At which pressure does the lattice parameter a of SnSiO4 (P2_1/c) come to 5.239 Å, within 0.005 Å? PBEsol calculations in Quantum ESPRESSO 7.5 were used to find out. No runs could be made outside the settings 0, 2.5, 5 and 7.5 GPa.

The first run, at 0 GPa, gave 5.274 Å. Because pressure usually shortens the lattice parameters, and because the value so far was too high, the search continued with 5 GPa. This run gave 5.226 Å. A straight-line estimate through the last two results gave roughly 3.6 GPa. Rounded to the nearest available setting, 2.5 GPa, this yielded 5.249 Å. Although 5.239 Å fell between the results for 2.5 GPa and 5 GPa, neither was within the tolerance, and these two settings were adjacent. The closest run was 2.5 GPa, which gave 5.249 Å. By linear interpolation, the target corresponded to about 3.6 GPa.